# Finding a crystal with a chosen density among crystals of four elements

The question is which of 13 crystals of four elements has a density of 4.530 g/cm³, within 0.300 g/cm³. The density is calculated for one candidate at a time with PET-OMAD-S in UPET.

The table gives the known mean atomic mass for every candidate.

| candidate | structure | mean atomic mass (u) |
|---|---|---|
| AlGa2InP4 | P-42m | 50.64 |
| Ga2CuAgSe4 | I-4 | 78.34 |
| Ga3InB2P6 | P-4m2 | 44.29 |
| Mg2AlGaAu4 | P-6m2 | 116.65 |
| TiAgPtRu | F-43m | 112.97 |
| Ge2SnTeSe2 | Imm2 | 91.59 |
| Ca2VInO6 | P4/mmm | 34.19 |
| Mg4Te2SeS | Pmm2 | 57.93 |
| AlGa3Te2S4 | Cm | 61.96 |
| Zr2HfNbN4 | P-6m2 | 63.73 |
| AlIn3SbP3 | Pmm2 | 73.27 |
| ScAl2GaN4 | P4mm | 28.08 |
| Ga2InBiSb2 | P3m1 | 117.79 |

For crystals of four elements, the mean atomic mass and the density tend to rise together. A higher mean atomic mass usually means a higher density. The search uses this pattern.

1. The search starts with Mg4Te2SeS. The result is 3.376 g/cm³.
2. The value is too low. The search moves to a higher mean atomic mass. For AlIn3SbP3, with 73.27 u, the result is 4.657 g/cm³.

This is the crystal sought. The search stops after two runs.